We have 8 crystals of two elements. We look for one with a maximum zone-centre phonon frequency without LO shift of 219.4 cm⁻¹, within 10.0 cm⁻¹. Each candidate is calculated separately with SOGGA, using VASP.

Earlier calculations give the volume per atom of each candidate. They are listed below.

| candidate | structure | volume per atom (Å³) |
|---|---|---|
| Cu2O | Pn-3m | 12.517 |
| TaNb3 | Fm-3m | 17.420 |
| NbN | WC type | 10.563 |
| Nb3W | Fm-3m | 16.798 |
| InAs | zinc blende | 27.945 |
| V3W | Fm-3m | 13.560 |
| CoSn | NiAs type | 16.274 |
| Ta3W | Fm-3m | 16.992 |

Among crystals of two elements, a larger volume per atom mostly goes with a lower maximum zone-centre phonon frequency without LO shift. This is known from earlier results, and it guides our choice. We start with CoSn. The result is 232.4 cm⁻¹. Too high. We move to a larger volume per atom and choose Nb3W (16.798 Å³). This gives 242.3 cm⁻¹. For Nb3W the value moved the wrong way. The rule of thumb fails here. The volume per atom alone does not decide the result. We continue. We are too high. A crystal with a larger volume per atom should help. TaNb3 has 17.420 Å³ and gives 215.9 cm⁻¹. This crystal meets the target of 219.4 cm⁻¹. We stop after three runs.